Question: what strain along [1-100] under uniaxial stress gives Te (P3_121) a uniaxial stress of −0.46 GPa, within 0.06 GPa? Runs at several settings with PBE+D3(BJ) in VASP answer it. Only the following settings can be run: -2, -1, +1 and +2 %.

Starting at −2 %, the value comes out as −0.65 GPa.
Current value: too low. Because more stretching needs more tensile stress, the search moves toward −1 %. Result: −0.33 GPa.
No available setting meets the tolerance. The target −0.46 GPa falls between the results of the neighbouring settings −2 % and −1 %. Of these, −1 % comes closest, at −0.33 GPa. Drawing a straight line between the two results, the target would be reached at about −1.4 %.